Transverse speed of sound across crystals of space group Fm-3m: search for a target value

Which of 11 crystals of space group Fm-3m has a transverse speed of sound of 1.755 km/s, within 0.100 km/s? The transverse speed of sound is calculated with SevenNet-l3i5 in SevenNet, one candidate at a time.

Known values of mean atomic mass for the candidates are as follows.

\begin{tabular}{lr}
\hline
candidate & mean atomic mass (u) \\
\hline
NbW3 & 161.1 \\
Na6Te2ClO8F & 32.0 \\
BaLaRu2O6 & 57.4 \\
BaSrHf2O6 & 67.8 \\
SrCaSn2Se6 & 83.9 \\
MnFePt6 & 160.2 \\
Ba2TaGaO6 & 62.1 \\
Ta3Nb & 158.9 \\
LaYAl2O6 & 37.8 \\
Ca2NbAlO6 & 29.6 \\
HfTiPb2O6 & 73.7 \\
\hline
\end{tabular}

The choice is guided by earlier results for crystals of space group Fm-3m: where the mean atomic mass is higher, the transverse speed of sound is mostly lower.

A first calculation, for Na6Te2ClO8F, returns 2.161 km/s. Above target, so the search moves to a higher mean atomic mass: BaLaRu2O6 at 57.4 u gives 2.775 km/s. Contrary to the rule of thumb, BaLaRu2O6 takes the result away from the target, showing that mean atomic mass is not the whole story. Searching continues. With the value too high, SrCaSn2Se6 is tried next for its higher mean atomic mass of 83.9 u. Result: 1.817 km/s. With a result matching 1.755 km/s, this crystal is the one looked for. It took three runs.